For Zn3Cd2Se2S3 (R3m), I searched for the biaxial strain in the (0001) plane that gives a minimum direct gap of 1.388 eV within 0.002 eV, using calculations with WC in SIESTA. For the geometry of each crystal I used structures relaxed earlier with LDA. My calculations are limited to the settings -1.6, -0.8, 0, +0.8 and +1.6 %.

For a starting point I chose 0 %. This gave 1.368 eV. Since the result was too low and a single run did not show the direction, I ran a second calculation at -0.8 %, which gave 1.343 eV.

A linear estimate from the last two runs put the target at about +0.64 %. I could not use that value exactly, so I ran +0.8 % instead and obtained 1.383 eV. To go further in the same direction, I ran +1.6 % next and obtained 1.388 eV. The result is within the tolerance, which ended the search after four runs.